Searching over biaxial strain in the (001) plane for a target minimum optical phonon frequency in ZrO2 (I4_1/amd)

The task is to find the biaxial strain in the (001) plane at which ZrO2 (I4_1/amd) has a minimum optical phonon frequency of 137.2 cm⁻¹. A result within 0.6 cm⁻¹ counts. We use PBEsol in VASP 6.6.1. Runs are possible at -1, 0, +1 and +2 %, and at no other setting.

First try: 0 %. This gives 126.9 cm⁻¹. We are too low, and one point says nothing about the slope. Next we run at +1 %, and get 135.8 cm⁻¹. The value improved but has not reached the target. We push on to +2 %. This gives 137.4 cm⁻¹. The result lies within the tolerance. The search is over after three runs.